Tuning the mean nearest-neighbour distance of GaIn5As6 (P-4m2) through the pressure

My goal was a mean nearest-neighbour distance of 2.588 Å for GaIn5As6 (P-4m2), within 0.002 Å, by adjusting the pressure. I did the calculations in VASP at the PBEsol level. Of all the settings, only 0, 0.5, 1 and 1.5 GPa are open to me for runs.

I started at 0 GPa and got 2.598 Å. The value so far was too high. Since pressure usually brings the atoms closer together, I knew which side to go to, and the next run at 0.5 GPa gave 2.591 Å.

The direction was right but the step too small, so the next run was at 1.5 GPa, which gave 2.576 Å. With 0.5 GPa and 1.5 GPa on either side of the target, the next run was at 1 GPa. It gave 2.583 Å. I could not find a setting within the tolerance. The target, 2.588 Å, lies between what I got for 0.5 GPa and for 1 GPa, which are next to each other in the list. 0.5 GPa is closer, with 2.591 Å, and linear interpolation suggests the target would be reached near 0.69 GPa.